Among 15 crystals that contain zinc, one with a formation energy of -0.640 eV/atom within 0.050 eV/atom is searched for. Each candidate is calculated in turn with LDA using GPAW. For each candidate, the mean nearest-neighbour distance from previous calculations is shown in the table below.

```json
[
  {"candidate": "LaZn", "structure": "CsCl type", "mean nearest-neighbour distance (Å)": 3.16},
  {"candidate": "Zn3HgSeS3", "structure": "P3m1", "mean nearest-neighbour distance (Å)": 2.33},
  {"candidate": "ZrZnAg2", "structure": "Heusler", "mean nearest-neighbour distance (Å)": 2.78},
  {"candidate": "ZnAg2SnS4", "structure": "I-42m", "mean nearest-neighbour distance (Å)": 2.36},
  {"candidate": "ZnSiN2", "structure": "R3m", "mean nearest-neighbour distance (Å)": 1.77},
  {"candidate": "ZnNiCu2", "structure": "P4/mmm", "mean nearest-neighbour distance (Å)": 2.47},
  {"candidate": "Mg6ZnCdS8", "structure": "Cmmm", "mean nearest-neighbour distance (Å)": 2.55},
  {"candidate": "ZnAg", "structure": "R-3m", "mean nearest-neighbour distance (Å)": 2.71},
  {"candidate": "ZnBe2CdO4", "structure": "Pm", "mean nearest-neighbour distance (Å)": 1.73},
  {"candidate": "MgZnCd2Te4", "structure": "P3m1", "mean nearest-neighbour distance (Å)": 2.70},
  {"candidate": "ZnCdTeSe", "structure": "P3m1", "mean nearest-neighbour distance (Å)": 2.55},
  {"candidate": "Zn3CdSeS3", "structure": "P3m1", "mean nearest-neighbour distance (Å)": 2.34},
  {"candidate": "LaZn5", "structure": "P6/mmm", "mean nearest-neighbour distance (Å)": 2.65},
  {"candidate": "Zn2Pb", "structure": "antifluorite", "mean nearest-neighbour distance (Å)": 2.77},
  {"candidate": "Li3ZnPt3Sn", "structure": "Pmm2", "mean nearest-neighbour distance (Å)": 2.64}
]
```

The choice is guided by a trend seen in earlier results for crystals that contain zinc: the mean nearest-neighbour distance and the formation energy mostly rise together.

ZnAg is calculated first, giving -0.043 eV/atom. The result is too high. Zn3HgSeS3, whose mean nearest-neighbour distance is smaller at 2.33 Å, follows and gives -0.668 eV/atom. This matches -0.640 eV/atom within the tolerance, so the search is concluded with this crystal.